To identify which of 8 crystals of three elements has a Debye temperature of 155.8 K within 9.0 K, we calculate the candidates one at a time with SCAN in GPAW.

For each candidate, the mean nearest-neighbour distance is known from earlier calculations and appears in the table below.

| candidate | mean nearest-neighbour distance (Å) |
|---|---|
| ZrPtGe (half-Heusler) | 2.65 |
| HfNiGe (half-Heusler) | 2.50 |
| HfNiSi (half-Heusler) | 2.48 |
| Li3AuO (Pm-3m) | 2.13 |
| ZnBeS2 (P-4m2) | 2.18 |
| Rb3AuO (Pm-3m) | 2.98 |
| Na3AuO (Pm-3m) | 2.45 |
| CaLiH3 (cubic perovskite) | 1.95 |

The choice follows a trend from earlier results for crystals of three elements: those with a larger mean nearest-neighbour distance mostly show a lower Debye temperature. The first candidate, CaLiH3, gives 868.7 K. Since the result is too high, the next candidate has a larger mean nearest-neighbour distance. For ZrPtGe (2.65 Å), we obtain 336.4 K. A linear estimate from the last two points suggests a mean nearest-neighbour distance near 2.89 Å. The closest remaining candidate is Rb3AuO, at 2.98 Å, giving 154.6 K. This crystal therefore matches the target of 155.8 K, and the search stops after three runs.